The workflow calculates the minimum direct gap of 12 films with (010) faces, one at a time. It stops when a result lies within 0.080 eV of 1.648 eV. The calculations use LDA in GPAW 26.7.0.

The table below gives the known mean nearest-neighbour distance of each candidate. The values are taken from earlier calculations.

\begin{tabular}{lrrr}
\hline
candidate & crystal structure & film & mean nearest-neighbour distance (Å) \\
\hline
Ga2InAs3(010) & Imm2 & 18.3 Å & 2.4564 \\
GeSe2(010) & Fdd2 & 15.5 Å & 2.3642 \\
GaAlAs2(010) & Cm & 17.9 Å & 2.4239 \\
YTaO4(010) & P2/c & 16.1 Å & 1.9431 \\
GeSnS2(010) & Cm & 5.8 Å & 2.4156 \\
Al2GaP3(010) & Imm2 & 5.8 Å & 2.3310 \\
Ga2S3(010) & Cc & 6.3 Å & 2.2627 \\
Ga3AlAs4(010) & Cm & 6.0 Å & 2.4202 \\
ZrHfO4(010) & Pmmn & 5.3 Å & 2.0558 \\
In3As2P(010) & Imm2 & 12.7 Å & 2.5425 \\
Al2In2As3P(010) & Cm & 4.1 Å & 2.3959 \\
Ga2Te3(010) & Cc & 14.2 Å & 2.5641 \\
\hline
\end{tabular}

Earlier results for films with (010) faces show that those with a larger mean nearest-neighbour distance mostly have a smaller minimum direct gap. This guides the choice of candidates.

The first candidate is YTaO4(010). Its minimum direct gap comes out as 4.266 eV. The value is too high. Ga2InAs3(010) is calculated next, because its mean nearest-neighbour distance of 2.4564 Å is larger. The result is 0.572 eV. The linear estimate through the last two points is a mean nearest-neighbour distance of about 2.3069 Å. No remaining candidate matches it exactly. Al2GaP3(010) is nearest, at 2.3310 Å, and gives 0.646 eV. The value is too low. ZrHfO4(010) is calculated next, because its mean nearest-neighbour distance of 2.0558 Å is smaller. The result is 2.496 eV. Fitting a straight line to the last two results gives a mean nearest-neighbour distance of about 2.1819 Å. Of the candidates left, Ga2S3(010) is closest, with 2.2627 Å. It yields 1.900 eV. The search is complete, and it did not find the wanted crystal. Its mean nearest-neighbour distance should fall between 2.2627 Å and 2.3310 Å, given the results and the rule used to choose candidates. No remaining candidate falls there. The closest result, 1.900 eV, belongs to Ga2S3(010). This took five runs in all.